Problem: 10 crystals of space group P3m1 that contain carbon are candidates for a shear modulus of 67.40 GPa, within 4.00 GPa. We calculate them one by one with MACE-MPA-0 in MACE 0.3.16. Below, formation energy for each candidate, taken from earlier calculations.

| candidate | formation energy (eV/atom) |
|---|---|
| HfNb2CN2 | -1.0872 |
| TiNb2SiC4 | -0.0403 |
| GePb3C2 | 1.0947 |
| HfTiMo2CN3 | -0.6927 |
| TaCr4CN4 | -0.4095 |
| Ti2NbCN2 | -1.3032 |
| NbWC | -0.2962 |
| HfV5CN5 | -0.8753 |
| Ta2V3CN4 | -0.7782 |
| Si12SnC3 | 0.2739 |

For crystals of space group P3m1 that contain carbon, earlier results show that those with a higher formation energy mostly have a lower shear modulus, so the choice follows formation energy.

Candidate 1 is TaCr4CN4, which gives 119.83 GPa.

The result is above the target, so we move to a higher formation energy and take TiNb2SiC4, at -0.0403 eV/atom. Result: 45.50 GPa.

A straight line through the last two results puts the target at a formation energy of about -0.1491 eV/atom. Of the crystals left, NbWC comes nearest (-0.2962 eV/atom), and it gives 65.78 GPa.

Its value matches 67.40 GPa within the tolerance, so this is the crystal looked for.